Among 14 crystals that contain bromine, the one with a band gap of 1.143 eV, within 0.200 eV, is sought. The band gap is calculated for one candidate at a time with PBEsol in Quantum ESPRESSO.

The following table lists the formation energy of the candidates as determined in earlier calculations.

```
candidate,formation energy (eV/atom)
CsBrF (I4/mmm),-1.94
TlPbBrCl2 (Pmma),-0.99
K2Ge2Br3Cl3 (P-4m2),-1.24
Cs2SBrF6 (Fm-3m),-1.90
Bi4BrNO4 (C2/m),-0.76
Rb4BrF3 (Pm-3m),-2.32
Li3BrO (Pm-3m),-1.78
K2Cu2Br3Cl3 (Cm),-1.05
CsRbCd2Br6 (Fm-3m),-1.36
Cs2BrF (P4/mbm),-2.24
Cs2Pb2IBr2Cl3 (Fmmm),-1.44
Cd2Ge2Br3N3 (R3),-0.10
CsK3Br4 (Pm-3m),-1.85
K2Br3 (R-3c),-1.31
```

In earlier results for crystals that contain bromine, the formation energy and the band gap mostly change in opposite directions. This relation, limited to crystals that contain bromine, served as a guide in the search.

The first candidate is Cd2Ge2Br3N3, for which a band gap of 0.000 eV is obtained. As the value falls short of the target, a candidate with a lower formation energy is chosen, namely Bi4BrNO4 (-0.76 eV/atom), which yields 0.482 eV. From a linear estimate, a formation energy of about -1.67 eV/atom is expected to give the target. The calculation is therefore performed for Li3BrO (-1.78 eV/atom), the closest remaining candidate, giving 4.320 eV. The straight line through the latest two results reaches the target near a formation energy of -0.94 eV/atom. TlPbBrCl2, whose formation energy of -0.99 eV/atom is the closest of the remaining candidates, is calculated next and gives 1.950 eV. A formation energy between -0.99 eV/atom and -0.76 eV/atom is indicated by the search rule together with the results obtained so far. Since no untried candidate has a formation energy within these bounds, no further calculations were carried out. The closest result, 0.482 eV, was obtained for Bi4BrNO4.